The target is a minimum direct gap of 0.614 eV ± 0.060 eV. Among 12 crystals that contain selenium, candidates are calculated one by one using TASK (GPAW). Crystal structures were relaxed beforehand with PBE. The following table lists the known mean atomic mass of each candidate.

| candidate | structure | mean atomic mass (u) |
|---|---|---|
| ZnCdSe2 | P-4m2 | 83.9 |
| Zn3CdSe4 | P3m1 | 78.1 |
| Mg2SeS | P3m1 | 39.9 |
| Cd4TeSe2S | Pm | 95.9 |
| Pb2SeS | Pmm2 | 131.4 |
| Hf4SeS7 | R3m | 84.8 |
| Ge4SeS7 | R3m | 49.5 |
| Cd2Hg2Te3Se | Pmm2 | 136.0 |
| CaHgPbSe3 | P-6 | 114.1 |
| GaInSe2 | I222 | 85.6 |
| Zn6Te2SeS3 | P3m1 | 68.6 |
| Cd2SeS | P3m1 | 84.0 |

The selection is guided by earlier results for crystals that contain selenium: in these, the minimum direct gap mostly falls as the mean atomic mass rises. The first calculation, for Cd4TeSe2S, yields 1.573 eV. The next candidate, CaHgPbSe3, has a higher mean atomic mass of 114.1 u, chosen because the last result was too high. Its result is 0.951 eV. From a linear fit to the last two results, the target corresponds to a mean atomic mass near 124.0 u. Pb2SeS, at 131.4 u, is calculated next: 1.461 eV. For Pb2SeS, the deviation from the target increased against expectation. Mean atomic mass alone does not determine the outcome. The next candidate, Cd2Hg2Te3Se, has a higher mean atomic mass of 136.0 u, chosen because the last result was too high. Its result is 0.615 eV. This is the crystal that was sought, and the search ends.